The question addressed here is which of 10 crystals that contain titanium reaches a transverse speed of sound of 3.849 km/s, allowing a deviation of 0.100 km/s. Candidates were calculated singly with PET-OMat-S in UPET 0.3.1. Each candidate is listed below together with its known mean atomic mass.

| candidate | mean atomic mass (u) |
|---|---|
| Hf2TiNb2C2N3 (Imm2) | 65.7 |
| TiTa3B4 (Pm-3m) | 79.2 |
| TiSnP2N6 (Imm2) | 31.3 |
| Ti2TaVO8 (Pmmm) | 38.0 |
| Ti3Ta5C4 (P3m1) | 91.4 |
| Li2TiAl (Heusler) | 22.2 |
| Ti2SiGe (C2/m) | 49.1 |
| TiVMoC2 (R3m) | 43.8 |
| HfTiCr2N4 (P2/m) | 48.3 |
| Ti3Mo5 (Im-3m) | 77.9 |

Earlier results for crystals that contain titanium show that those with a higher mean atomic mass mostly have a lower transverse speed of sound. This tendency guides the choice of the next candidate.

Starting with Ti2SiGe, the result is 2.883 km/s. To raise the result, a candidate with a lower mean atomic mass is needed. TiSnP2N6, at 31.3 u, gives 4.328 km/s. Linear estimate from the last two results: a mean atomic mass of about 37.2 u. The closest remaining candidate is Ti2TaVO8, at 38.0 u. It gives 3.856 km/s. The result falls within the tolerance, so this crystal is the one that was looked for, and the search ends after three runs.